Using r2SCAN+D3(BJ) in the unnamed code, the density of states near the Fermi level is calculated for one candidate after another, in order to find which of 9 crystals that contain ruthenium reaches 0.34 states/eV per atom within 0.02 states/eV per atom.

Earlier calculations provide the mean nearest-neighbour distance for every candidate, as shown below.

| candidate | mean nearest-neighbour distance (Å) |
|---|---|
| NbCuRhRu (P4mm) | 2.612 |
| NbGaRhRu (P4mm) | 2.612 |
| RuS2 (rutile) | 2.309 |
| CuRuMo2 (P4mm) | 2.614 |
| CuRuMo2 (Cmmm) | 2.660 |
| RuSe2 (rutile) | 2.432 |
| Nb2CuRu (Cmmm) | 2.738 |
| TiAlRu2 (P4/mmm) | 2.603 |
| Mg3RuC4 (Immm) | 1.804 |

Since earlier results for crystals that contain ruthenium show that a larger mean nearest-neighbour distance mostly accompanies a higher density of states near the Fermi level, this relation serves as a guide in choosing among the candidates. The search begins with CuRuMo2 (P4mm). Its density of states near the Fermi level is calculated to be 0.93 states/eV per atom. As the value exceeds the target, the next candidate should have a smaller mean nearest-neighbour distance. This is Mg3RuC4, at 1.804 Å, which gives 0.35 states/eV per atom. The search is thus complete: this crystal meets the requirement within the tolerance.